The task: find which of 14 crystals of three elements reaches a longitudinal speed of sound of 3.338 km/s, within 0.200 km/s, calculating one candidate at a time with PET-OMAD-S in UPET 0.3.1.

Earlier calculations supply the following values of mean nearest-neighbour distance:

```
candidate	mean nearest-neighbour distance (Å)
Li4BrCl3 (Pm-3m)	2.583
Ti2Zn5Ir (I4/mmm)	2.661
Ca5Se4S (Immm)	2.890
W2MoSi6 (Fmmm)	2.592
YAlN2 (R-3m)	2.197
TaNbTe5 (Pm)	2.676
ZnCd2Te3 (P3m1)	2.722
HfWSi (Ima2)	2.599
Al4CuRu (P4/mmm)	2.511
K8TeSe3 (Pm-3m)	3.330
V3WSi2 (Fmm2)	2.455
TiTaNb2 (Heusler)	2.819
Al6As5P (Cm)	2.421
ScGaN2 (R-3m)	2.163
```

The choice is guided by earlier results for crystals of three elements: where the mean nearest-neighbour distance is larger, values of longitudinal speed of sound are mostly lower.

For Ca5Se4S, the first candidate, the longitudinal speed of sound is 5.099 km/s.

This is above the target. A candidate with a larger mean nearest-neighbour distance should help, and K8TeSe3 has one, at 3.330 Å. Its result is 3.339 km/s.

That meets the target of 3.338 km/s, and the search stops after two runs.